We set out to find which pressure gives AlGaIn2AsP3 (Pmm2) a volume per atom of 23.335 Å³, within 0.060 Å³, by calculating with PBE in the unnamed code. The choice is limited, as the calculations can be carried out only at 0, 1, 2 and 3 GPa.

At 0 GPa, the starting point, the result is 24.185 Å³. Because pressure lowers the volume per atom, a value that is too high points towards 2 GPa. Running that setting yields 23.500 Å³. The last step went the right way but not far enough, so the next run is at 3 GPa, further on. It gives 23.194 Å³. The target of 23.335 Å³ falls in the gap between two neighbouring settings, 2 GPa and 3 GPa, and neither result is within the tolerance. The search therefore stops with 3 GPa as the closest, at 23.194 Å³. Drawing a straight line between the two results suggests the target would be met at about 2.5 GPa.